This section searches for the biaxial strain in the (110) plane that brings the phonon-limited hole mobility at 300 K in the strained plane of ZnSe (zinc blende) to 50.58 cm²/(V s), within 1.00 cm²/(V s). All runs use PBEsol in Quantum ESPRESSO 7.5. The mobility also draws on other calculations: HSE06 bands from VASP, and GGA electron–phonon couplings from Quantum ESPRESSO. Our runs are limited to the settings 0, +1, +2 and +3 %.

The search starts at 0 %, where the result is 76.97 cm²/(V s). I start at one end of the range, and the result is too high. This leaves settings on one side only. With +1 %, the value becomes 60.02 cm²/(V s).

A linear estimate from the last two points puts the target at about +1.6 %. The closest setting available is +2 %, and it yields 55.95 cm²/(V s). A straight line through the last two runs reaches the target at about +3.3 %. The nearest available setting is +3 %, which gives 50.83 cm²/(V s). With 50.83 cm²/(V s) at +3 %, the search reaches its target. It needs four runs.

To keep track of the steps, the table below sets out every run in the order in which it happens.

```json
[
  {"strain (%)": 0, "phonon-limited hole mobility at 300 K in the strained plane (cm²/(V s))": 76.97},
  {"strain (%)": 1, "phonon-limited hole mobility at 300 K in the strained plane (cm²/(V s))": 60.02},
  {"strain (%)": 2, "phonon-limited hole mobility at 300 K in the strained plane (cm²/(V s))": 55.95},
  {"strain (%)": 3, "phonon-limited hole mobility at 300 K in the strained plane (cm²/(V s))": 50.83}
]
```